The question here is at which biaxial strain in the (001) plane the band gap of Ga2AsP (P-4m2) reaches 1.603 eV, within 0.004 eV. Calculations with G0W0@LDA in ABINIT answer it. The structures were not relaxed with the same method. That step had been done with PBEsol beforehand. Since the calculations can only be done at -3, -2, -1 and 0 %, the question really comes down to which of these settings gets closest.

A first run at −3 % gives 1.395 eV.
Starting at an extreme setting has a useful consequence here: the value was too low, so every remaining candidate lies on the same side. The next run used −1 % and returned 1.592 eV.
This is closer, but still short of the target. So I went on to 0 %, which gives 1.603 eV.
That is close enough to 1.603 eV, so no further runs were needed.